### Screening lithium-doped crystals that contain silver for a given substitution energy

Which of 10 lithium-doped crystals that contain silver has a substitution energy of -0.301 eV, within 0.040 eV? To answer this, I calculated the substitution energy of one candidate after another with PET-OMat-S in UPET 0.3.1. The change in volume per atom of each candidate is known from earlier calculations and is listed below.

| candidate | crystal structure | defect | change in volume (%) |
|---|---|---|---|
| Al2CuAg | P4mm | Li-doped, cell of 32 atoms | -0.656 |
| Mg6InAg | P4/mmm | Li-doped, cell of 32 atoms | -0.702 |
| ZnAg2 | I4/mmm | Li-doped, cell of 27 atoms | -0.250 |
| Al3CuAg | P3m1 | Li-doped, cell of 30 atoms | -0.948 |
| TiAg | P4/nmm | Li-doped, cell of 32 atoms | -0.326 |
| AgAu3 | Cu3Au type | Li-doped, cell of 32 atoms | -0.771 |
| Ag | P6_3/mmc | Li-doped, cell of 36 atoms | -0.341 |
| Al2NiCu2Ag | P4mm | Li-doped, cell of 24 atoms | 0.666 |
| MgAg3 | I4/mmm | Li-doped, cell of 32 atoms | -0.498 |
| Cu8Ag3AuSn4 | Cm | Li-doped, cell of 32 atoms | -1.085 |

For lithium-doped crystals that contain silver, earlier calculations show that the substitution energy mostly rises with the change in volume per atom: a larger change in volume per atom usually comes with a higher substitution energy. This guided my choice. For the first candidate, Li-doped Cu8Ag3AuSn4, the calculation gives -0.835 eV. The value is below the target. Moving to a larger change in volume per atom, I calculated Li-doped MgAg3, whose change in volume per atom is -0.498 %, and found 0.056 eV. From a linear estimate based on the last two results, the target corresponds to a change in volume per atom near -0.733 %. The closest remaining candidate is Li-doped Mg6InAg, with -0.702 %. Its result is -0.329 eV. That is within the tolerance of the target, and I stopped the search at this crystal.